### Finding the biaxial strain in the (001) plane at which CoNi3Si4 (Pmc2_1) reaches a target density

I looked for the biaxial strain in the (001) plane that brings the density of CoNi3Si4 (Pmc2_1) to 6.300 g/cm³, within 0.020 g/cm³, using PBEsol in VASP and trying one setting after another. Bear in mind that the calculations can be set up at -4.5, -3, -1.5 and 0 % and at no other settings.

My starting point was -4.5 %, and the result there was 6.432 g/cm³. Since the value was too high and stretching a crystal usually lowers its density, the sensible next step was -1.5 %. It gave 6.252 g/cm³. A straight line through the last two runs reaches the target at about -2.3 %, and the nearest setting available is -3 %, which gave 6.353 g/cm³. No setting reached the target in the end. -3 % and -1.5 % are neighbours among the available settings, and 6.300 g/cm³ lies between their results, yet neither result falls within the tolerance. The closer of the two is -1.5 %, with 6.252 g/cm³, and a straight line between them reaches the target at about -2.2 %.